Using LDA in GPAW, we calculated the band gap for one candidate at a time in order to find which of 16 crystals that contain oxygen reaches 3.371 eV within 0.200 eV. All calculations were carried out on structures relaxed beforehand with PBE.

The candidates and their known mean atomic masses are listed in the table below.

```
candidate	structure	mean atomic mass (u)
TiO2	P3_221	26.62
K2Si2Pb2O7	P-3	50.83
LaLu2BiO6	P-3m1	79.38
Ba2TiRuO6	P4/mmm	51.96
HfTiO4	Pmmm	48.39
LaTiTeO2	P4/mmm	69.28
HfWO4	P2_1	71.05
Li2NbCo3O8	R-3m	29.40
BaTiO3	R3m	46.64
ZnSO4	F-43m	26.91
RbAg3O2	P-3m1	73.51
Al2O3	C2/m	20.39
MgTi2GeO6	R3	28.87
ZrTiPb2O6	Pmm2	64.95
Nb2O5	Pmm2	37.97
Sr5Sb3O12	P-1	49.77
```

In previous work on crystals that contain oxygen, crystals with a higher mean atomic mass were found for the most part to have a smaller band gap. This observation informed the order in which candidates were examined. The initial candidate was LaLu2BiO6, whose band gap came out at 1.177 eV. The result lies below the target. The next candidate, K2Si2Pb2O7, has a lower mean atomic mass (50.83 u) and gave 2.985 eV. Linear estimation from the two most recent results points to a mean atomic mass of about 44.73 u. Among the remaining crystals, BaTiO3, with 46.64 u, is closest and gave 2.522 eV. The calculation for BaTiO3 moved the result in the wrong direction, showing that other factors besides the mean atomic mass play a part. The search went on. Since the value was too low, Li2NbCo3O8 was calculated next, its mean atomic mass of 29.40 u being lower. The result was 0.634 eV. Contrary to the rule of thumb, the value for Li2NbCo3O8 lies further from the target, so the mean atomic mass is not all that matters. The search was continued. With the result below the target, the search moved to Al2O3, whose mean atomic mass is lower at 20.39 u, and obtained 4.401 eV. Fitting a straight line to the last two results suggests a mean atomic mass of roughly 22.85 u. TiO2, at 26.62 u, is the closest of the candidates left and gave 3.274 eV. As the value lies within the tolerance, this is the crystal sought, found after six runs.